Using VASP with PBEsol, we determined which strain along [0001] under uniaxial stress brings the mean nearest-neighbour distance of Sr3V2O8 (R-3m) to 1.893 Å, allowing a deviation of 0.001 Å. Runs are available at -1.2, 0, +1.2 and +2.4 % and at no other settings.

The first run, at +1.2 %, gives 1.889 Å.

Because stretching a crystal usually moves its atoms apart, a result that is too low points towards +2.4 %. The calculation at that setting gives 1.895 Å. Neither +1.2 % nor +2.4 %, which are neighbours among the available settings, gives a result within the tolerance, although the target of 1.893 Å lies between the two. The closer is +2.4 %, at 1.895 Å. A straight-line estimate between the two results places the target at approximately +2.0 %.